A target formation energy among crystals of four elements

Here 14 crystals of four elements are searched for a formation energy of -2.8673 eV/atom, within 0.1000 eV/atom, with one candidate at a time calculated by PBEsol in VASP 6.6.1. Earlier calculations provide the mean nearest-neighbour distance for every candidate, as collected in the following table.

```
candidate    structure  mean nearest-neighbour distance (Å)
LuAl2InO6           Cm                                 1.84
ScInSi2O7         C2/m                                 1.72
HfTiTa2N4         P2/m                                 2.17
MgZn2Cd3Te6       P31m                                 2.70
Zr6FeTeS           P-6                                 2.67
LaYCO              R3m                                 2.49
KSrIn3P4         P-43m                                 2.75
SrLaCuO4          Cmcm                                 2.09
NbReSi2Ge2          Cm                                 2.64
ScGa2InN4         Cmmm                                 2.20
AlGa4InSb6        P3m1                                 2.67
Sn5PbSe2S4        Amm2                                 2.86
TaPbP2Cl          Ima2                                 2.48
Ti2Ta2NiIr5       P4mm                                 2.64
```

Among crystals of four elements, a larger mean nearest-neighbour distance has mostly gone with a higher formation energy in earlier results, and this guides the search.

The search starts with ScGa2InN4, which gives -0.4751 eV/atom. Since the result is too high, the next candidate has a smaller mean nearest-neighbour distance. This is ScInSi2O7, at 1.72 Å, and it gives -2.8093 eV/atom. The crystal thus meets the target within the tolerance, and the search ended.